**A target band gap among crystals of three elements**

We now seek, among 11 crystals of three elements, a crystal with a band gap of 2.066 eV, allowing 0.100 eV. The band gap is obtained with LDA in CP2K for one candidate after another. Earlier calculations give the formation energy of every candidate. These values are collected in the following table.

```
candidate          formation energy (eV/atom)
Cd4P2Se (P-6m2)                        −0.027
Mg2SeS (I-42d)                         −1.301
Zn2TeSe (P3m1)                         −0.519
PbTiO3 (R3m)                           −2.585
MgCdSe2 (P-6m2)                        −0.774
TiSnSe4 (P3m1)                         −0.698
Ga2PN (R3m)                            −0.340
MnCoSi (P6_3/mmc)                      −0.423
KTlBr2 (P-3m1)                         −1.525
ZnSn3O4 (Pmm2)                         −1.320
Ga2SeS (P-3m1)                         −0.658
```

Earlier results for crystals of three elements show that those with a higher formation energy mostly have a smaller band gap. This guides the choice of the next candidate.

Starting with Cd4P2Se, we find a band gap of 0.000 eV. Too low. Following the rule of thumb, we choose ZnSn3O4, whose formation energy of −1.320 eV/atom is lower, and find 0.423 eV. This is too low, so the next candidate should have a lower formation energy: PbTiO3, with a formation energy of −2.585 eV/atom. It gives 2.043 eV. The result meets the target of 2.066 eV within the tolerance, and this crystal is the one sought.